# Finding a crystal with a required band gap on the k-point mesh among crystals of three elements

The task is to find, among 9 crystals of three elements, a crystal whose band gap on the k-point mesh is 2.7 eV, allowing a deviation of 0.1 eV. We calculate the candidates one after another with PBE+U in VASP. Gaps under 0.1 eV are given as zero. For every candidate the mean atomic mass is already known, as listed in the following table.

| candidate | structure | mean atomic mass (u) |
|---|---|---|
| Eu3Ni6Au2 | Im-3m | 109.27 |
| Gd3Ag4Ge | I4/mcm | 121.98 |
| EuCoGe | Pnma | 94.51 |
| V2GeO4 | I2_12_12_1 | 34.07 |
| MgCo4O5 | P3m1 | 34.00 |
| Ti2Fe2O7 | C2/m | 29.04 |
| Y4MnO7 | C2/m | 43.55 |
| Mn3Zn2O8 | C2/m | 32.58 |
| MnW2O6 | P1 | 57.62 |

Earlier results for crystals of three elements show that those with a higher mean atomic mass mostly have a smaller band gap on the k-point mesh. We use this trend to guide our choice.

For the first run we choose V2GeO4, and obtain 0.4 eV. Because this is too low, the next run is for Ti2Fe2O7, a crystal with a lower mean atomic mass (29.04 u). It yields 2.6 eV. Since the value lies within the tolerance, this is the crystal we set out to find. In total the search required two runs.